This section asks which biaxial strain in the (001) plane gives Pd3PtGe4 (Pm) a density of 9.97 g/cm³, within 0.01 g/cm³. Each run is a PBE calculation in SIESTA. Runs can be carried out at -3, -2, -1 and 0 % but not in between or beyond these settings.

The search begins at 0 %, with a result of 9.89 g/cm³.

So far the value is too low. Since stretching a crystal usually lowers its density, the next run moves to the side that this points to, with -1 %, and gives 9.97 g/cm³. The result falls within the tolerance, which completes the search in two runs.